Which of these 12 crystals of space group R3 has a shear modulus of 73.99 GPa, give or take 3.00 GPa? We work through them one by one with PET-OMAD-S runs in UPET. From earlier calculations we already know the volume per atom for every candidate. Here they are:

```
candidate    volume per atom (Å³)
Li2TaVSe6                  20.311
Ru4Si3Pb                   14.410
Zn6TeSe5                   23.269
Si13Sn                     20.844
Pd4SeS7                    17.114
Mg2Ge2N3Cl3                15.069
Pt4As7N                    16.928
AlGa7Sb2As6                22.096
MgCdGe2O6                  10.542
Al2Ga3InN6                 11.673
Li2MoSnO6                  10.377
SrHfC3N6                   15.929
```

Earlier work on crystals of space group R3 suggests a rule of thumb: where the volume per atom is larger, the shear modulus is mostly lower. We follow it here.

Li2MoSnO6 goes first and gives 82.12 GPa.

Too high, so we chose Al2Ga3InN6, with a larger volume per atom of 11.673 Å³. It gives 94.86 GPa.

Not what the rule of thumb predicted: Al2Ga3InN6 is further off. Volume per atom isn't everything here. On to the next. Since the value exceeds the target, the next candidate is Mg2Ge2N3Cl3, whose volume per atom is larger at 15.069 Å³. Its result is 32.57 GPa.

That falls short. Trying a smaller volume per atom with Ru4Si3Pb (14.410 Å³) gives 75.95 GPa.

This one fits 73.99 GPa within the tolerance, so the search ends here after four runs.